Here the question is at which pressure the elastic constant C44 of BP (zinc blende) comes to 219 GPa (within 2 GPa). Calculations with PBEsol in Quantum ESPRESSO provide the answer. Runs are available at 0, 5, 10 and 20 GPa and at no other settings.

A first run at 0 GPa returns 189 GPa. Because the first run was already at a limit of the range and came out too low, the remaining choices all fall on one side. 5 GPa was next in line and produced 198 GPa.

Following a straight line through the two most recent runs, we expect the target around 16.7 GPa. At 20 GPa, the nearest available setting, we obtain 220 GPa. This meets the target of 219 GPa within the tolerance, which concludes the search.